I look among 10 crystals that contain gallium for one with a longitudinal speed of sound of 4.381 km/s, to within 0.070 km/s. Each candidate is calculated in turn with PBE in GPAW 26.7.0.

From earlier calculations I already have the mean nearest-neighbour distance of each candidate:

| candidate | mean nearest-neighbour distance (Å) |
|---|---|
| LiGaSeS (I2_12_12_1) | 2.394 |
| Ga2AsP (R3m) | 2.426 |
| AlGaIn2As4 (P-4m2) | 2.547 |
| GaAlAs2 (P-4m2) | 2.487 |
| AlGa5As6 (Cm) | 2.491 |
| Ga2BP3 (P3m1) | 2.186 |
| GaBi (zinc blende) | 2.789 |
| AlGaBAs3 (P3m1) | 2.291 |
| SrGa3 (Cu3Au type) | 3.206 |
| Ga2Co (P4/mmm) | 2.511 |

In earlier results for crystals that contain gallium, mean nearest-neighbour distances and longitudinal speeds of sound mostly move in opposite directions, a larger mean nearest-neighbour distance with a lower longitudinal speed of sound. That guides which candidate I try.

For Ga2Co, the first candidate, the longitudinal speed of sound is 5.034 km/s. The result is too high. Next is GaBi, with a mean nearest-neighbour distance of 2.789 Å, which is larger. It gives 3.022 km/s. A straight line through the last two results puts the target at a mean nearest-neighbour distance of about 2.601 Å. Of the candidates left, AlGaIn2As4 is nearest (2.547 Å), and it gives 4.439 km/s. This crystal meets the target of 4.381 km/s, and the search is over.